This entry looks for a minimum direct gap of 3.505 eV, to within 0.200 eV, among 14 crystals that contain calcium, calculating one candidate at a time with r2SCAN in the unnamed plane-wave code. Previous calculations give these mean nearest-neighbour distances for the candidates.

```
candidate      structure  mean nearest-neighbour distance (Å)
CaPbH4            Pmn2_1                                2.275
Ca2TiSnO6           Pmm2                                2.016
Ca4P2O            I4/mmm                                2.525
CaZr2PbO6           Cmmm                                2.186
CaCo2O4           spinel                                1.967
Ca2H3NO6           P-62m                                1.312
CaMn2Sb2           P-3m1                                2.822
SrCaHfSnO6          Pmmm                                2.196
CaLa2SiO6            R-3                                1.972
CaAl4As4Se           R3m                                2.491
CaZnBiF           P4/nmm                                2.595
BaCaHfTiO6         F-43m                                2.149
Ba2Na4SrCaBi4       C2/m                                3.231
CsRb4Ca2As3       I4/mmm                                3.394
```

For crystals that contain calcium, past results show a larger mean nearest-neighbour distance usually together with a smaller minimum direct gap. Candidates are picked accordingly.

CaAl4As4Se is calculated first and gives 1.637 eV.

With the value too low, CaLa2SiO6 comes next for its smaller mean nearest-neighbour distance of 1.972 Å, and it gives 4.780 eV.

The two most recent results, joined by a straight line, point to a mean nearest-neighbour distance of roughly 2.183 Å. CaZr2PbO6, with 2.186 Å, is the nearest remaining candidate, and its calculation gave 3.428 eV.

This is the crystal we were looking for, so the search stops here.